The question is which of 13 crystals that contain gallium has a minimum direct gap of 3.440 eV, within 0.100 eV. The minimum direct gap is calculated with LDA (VWN) in FLEUR, one candidate at a time. The geometries come from a prior relaxation with r2SCAN. The mean atomic mass of each candidate is already known and is listed below.

```
candidate          mean atomic mass (u)
GaInCu2S4 (I-42m)                    55
Y6ScGaN8 (R-3m)                      48
Ga2BSbAs2 (P3m1)                     70
Al3GaO6 (R-3)                        25
GaInCdSe4 (I-4)                      88
GaIn2N3 (I4/mmm)                     57
Ga2CdSe4 (I-4)                       81
GaBN2 (R3m)                          27
ScGaN2 (P4/nmm)                      36
GaBP2 (P3m1)                         36
Ga3InP4 (P-43m)                      56
YScGaN3 (Imm2)                       41
ScZnGaO4 (R3m)                       35
```

Among crystals that contain gallium, a higher mean atomic mass has mostly gone with a smaller minimum direct gap in earlier results. That guided the choice here. First candidate: ScZnGaO4, giving 2.402 eV. Below the target. Al3GaO6 has a lower mean atomic mass, 25 u, and gives 4.933 eV. A linear estimate through the last two results puts the mean atomic mass at about 31 u. The nearest remaining crystal, GaBN2 at 27 u, gives 3.396 eV. So this crystal is the one that was wanted, and no further candidates need to be checked.